# Dependence of the lattice parameter c of GaAlP2 (Pm) on share of Al replaced by In

A search was made for the share of Al replaced by In that brought the lattice parameter c of GaAlP2 (Pm) to 10.998 Å, within 0.020 Å, using calculations with PBEsol in VASP 6.6.1. Runs were possible only at the following settings: 0, 25, 50, 75 and 100 %.

At 100 %, the initial calculation yielded 11.335 Å. Because the opening run sat at an extreme of the range and its result exceeded the target, the search continued from the one side left open. Setting 50 % was tried next and yielded 11.115 Å.

A straight line through the last two results reached the target at about 23 %. The nearest available setting was 25 %, which gave 10.992 Å. The value was within the tolerance, so the search concluded after three runs.